The aim is the biaxial strain in the (0001) plane at which the in-plane stress of NaMo6Se8 (R-3) comes to -2.71 GPa, within 0.20 GPa. The runs use GFN1-xTB in tblite. Calculations are available only at -2.4, -1.2, +1.2 and +2.4 %.

The search starts at -1.2 %, which gives -1.23 GPa. The current value is too high, and more stretching needs more tensile stress. This points to -2.4 % as the next setting. It gives -2.57 GPa. This matches the target within the tolerance. The search ends here, after two runs.